The task is to find, among 12 crystals of three elements, a crystal whose effective hole mass is 1.43 mₑ to within 0.06 mₑ. The effective hole mass is computed with optB88-vdW in CP2K, one crystal after another. Each crystal structure was first relaxed with r2SCAN, and the calculations started from these geometries. Previous calculations have already given the band gap of all candidates, summarised below.

```
candidate  structure  band gap (eV)
K3AuSi4         Pmmn          0.791
Al5GaP6           Cm          1.772
CdSnO2        P2_1/m          0.599
Si7SnC8           Cm          1.834
TiSi3O8         P3m1          4.177
SrCu2O2     I4_1/amd          1.906
AlGa4N5          R3m          2.054
HfSn3O8         Cmmm          1.955
Al5GaSb6          Cm          0.895
Al5GaAs6          Cm          1.514
AlGa4P5          R3m          1.657
HfSnO4       P-42_1m          2.768
```

For crystals of three elements, earlier results suggest a simple rule: a larger band gap usually means a larger effective hole mass. We let this rule steer the search. Starting with AlGa4P5, we find an effective hole mass of 0.23 mₑ. With the value too low, the next choice is TiSi3O8, which has a larger band gap of 4.177 eV and gives 1.45 mₑ. This crystal matches the target of 1.43 mₑ, and the search ends after two runs.